We want to find the biaxial strain in the (001) plane at which Ba4Zr3SnO12 (P4/mmm) has a maximum zone-centre phonon frequency without LO shift of 683 cm⁻¹, give or take 3 cm⁻¹. To do so, we run calculations with MACE-MPA-0 in MACE. Only the following settings can be computed: -2, -1, 0, +1 and +2 %.

The search opens at 0 %, with a result of 706 cm⁻¹. The value is above the target, but from one run we cannot yet tell which way the setting should change. A second run at -1 % gives 689 cm⁻¹.

Continuing in the same direction, to -2 %, gives 672 cm⁻¹, since the previous step had not gone far enough. The target of 683 cm⁻¹ falls in the gap between two neighbouring settings, -2 % and -1 %. Both results stay outside the tolerance, so no setting qualifies. The best available is -1 %, giving 689 cm⁻¹, while a straight-line estimate between the two points to about -1.4 %.